Search over biaxial strain in the (10-10) plane for a given density in Ti (hcp)

This section looks for the biaxial strain in the (10-10) plane at which the density of Ti (hcp) is 4.99 g/cm³, within 0.01 g/cm³. All runs use LDA in VASP 6.6.1. Calculations can be carried out only at the following settings: -2.4, -1.6, -0.8 and 0 %.

A first run at 0 % yields 4.95 g/cm³. It is known that stretching a crystal usually lowers its density. With the current value too low, the search moves to −0.8 %, and the run returns 4.99 g/cm³. This meets the target: at −0.8 % the result is 4.99 g/cm³, after two runs in total.